At which share of Ni replaced by W does Ni (fcc) reach a lattice parameter a of 3.4801 Å, within 0.0030 Å? This is determined by calculations with PBEsol in the unnamed plane-wave code. Calculations are available only at 0, 3.7, 6.25 and 12.5 %.

A first calculation at 12.5 % gives 3.5295 Å.

The search started at an end of the setting range. That run gave a value above the target, so the remaining candidates all lie on one side of it. 3.7 % is next and gives 3.4818 Å. This is within the tolerance, and the search ends.